The aim is to find the share of S replaced by Se at which the band gap of MoS2 (single layer) reaches 1.975 eV, within 0.010 eV. Calculations with HSE06@PBE in GPAW are used. The calculations use structures relaxed with PBE. Calculations are available only at 0, 16.7, 50, 83.3 and 100 %.

The first run, at 0 %, gives 2.187 eV. With the value of the first run too high at the extreme setting, the search can proceed in one direction only. It continues with 16.7 %, giving 2.143 eV. Fitting a straight line to the last two runs puts the target near 80 %. At 83.3 %, the nearest available setting, the result is 1.976 eV. This lies within the tolerance, and the search is complete.